We sought the strain along [001] under uniaxial stress at which SiO2 (rutile) had a band gap of 5.12 eV, within 0.01 eV, and answered the question with PBEsol in VASP 6.6.1. Calculations could be performed at 0, +0.75, +1.5 and +2.25 %, and at these settings alone.

The first run, at 0 %, gave 5.32 eV.

The first run used the extreme setting at one end of the available range, and its value was already too high. Only settings on one side of it could therefore bring the value down, and the next run used +0.75 %, which gave 5.22 eV.

The last two runs, joined by a straight line, pointed to about +1.50 %. The next run was therefore made at +1.5 %, the nearest setting available, and gave 5.12 eV.

This lay within the tolerance of the target, and the search ended there after three runs.